This search looked for a crystal among 12 crystals that contain zinc whose formation energy was −0.37 eV/atom to within 0.07 eV/atom. Each candidate was calculated separately with WC in SIESTA 5.4.2. Earlier calculations had already given mean nearest-neighbour distance for every candidate. These values are listed below.

```
candidate	mean nearest-neighbour distance (Å)
ZnAlPSe (R3m)	2.379
Mg2ZnCd5O8 (Pm)	2.063
ZnCdTeSe (P3m1)	2.557
Zn3HgTe2S2 (P3m1)	2.452
Zn3Hg2SeS4 (R3m)	2.417
ZnPbS2 (R-3m)	2.658
TiZn2PbO6 (R3)	1.973
Zn2TeSe (P4/mmm)	2.760
Mg3ZnF8 (C2/m)	2.010
MgZn3O4 (Pm)	1.973
ZnGeN2 (I-42d)	1.920
Zn2Ge (antifluorite)	2.574
```

Among crystals that contain zinc, a larger mean nearest-neighbour distance had mostly gone with a higher formation energy in earlier results, and the choice was guided by this.

1. The search began with TiZn2PbO6, whose formation energy came out as −1.91 eV/atom.
2. Being too low, the value called for a crystal with a larger mean nearest-neighbour distance. Zn3HgTe2S2, at 2.452 Å, was chosen and gave −0.40 eV/atom.

Its result lay close enough to the target of −0.37 eV/atom, so this was the crystal that was looked for.